# Setting the maximum gap near the Fermi level of WSe2 (sheet) by varying the share of W replaced by Nb

Calculations with LDA in GPAW 26.7.0 are used to find the share of W replaced by Nb at which the maximum gap near the Fermi level of WSe2 (sheet) equals 1.476 eV within 0.008 eV. The crystal structures were relaxed beforehand with r2SCAN. The available settings are 0, 8.33, 14.29 and 25 %. No other setting can be run.

The first run, at 0 %, gives 1.544 eV. The search began at the limit of the available settings, and the result there was too high. With only one direction left open, the next run took 14.29 % and returned 1.442 eV.

By a straight line through the last two runs, the target lies at about 9.5 %. Taking the nearest setting, 8.33 %, the result is 1.479 eV. Since the result is within the tolerance, the search ends.